Out of 9 crystals that contain silicon, one with a mean nearest-neighbour distance of 2.4000 Å is sought, within 0.0300 Å. Each candidate is calculated in turn with PET-OMAD-S in UPET.

The known mean atomic masses of the candidates are listed below.

<table>
<tr><th>candidate</th><th>structure</th><th>mean atomic mass (u)</th></tr>
<tr><td>Si4Ge2SnC3</td><td>P3m1</td><td>41.23</td></tr>
<tr><td>Si7Pb</td><td>R3m</td><td>50.47</td></tr>
<tr><td>LiAlSi</td><td>half-Heusler</td><td>20.67</td></tr>
<tr><td>SiGe5N8</td><td>F-43m</td><td>35.95</td></tr>
<tr><td>Si5SnC6</td><td>P3m1</td><td>27.60</td></tr>
<tr><td>Fe2Si3</td><td>P-4c2</td><td>39.19</td></tr>
<tr><td>TiW2Si3Ge3</td><td>Cm</td><td>79.74</td></tr>
<tr><td>NbSi</td><td>Cmcm</td><td>60.50</td></tr>
<tr><td>TiSi2O6</td><td>C222</td><td>22.23</td></tr>
</table>

Among crystals that contain silicon, a higher mean atomic mass mostly goes with a larger mean nearest-neighbour distance, according to earlier results. The search uses this as a guide.

1. The first candidate is SiGe5N8. Its mean nearest-neighbour distance comes out as 1.8818 Å.
2. The result is below the target. A crystal with a higher mean atomic mass is next, NbSi at 60.50 u, and it gives 2.5050 Å.
3. A linear estimate through the last two points gives a mean atomic mass of about 56.36 u. The nearest candidate still untried is Si7Pb, at 50.47 u, and it gives 2.3813 Å.

This is the crystal the search was aiming for.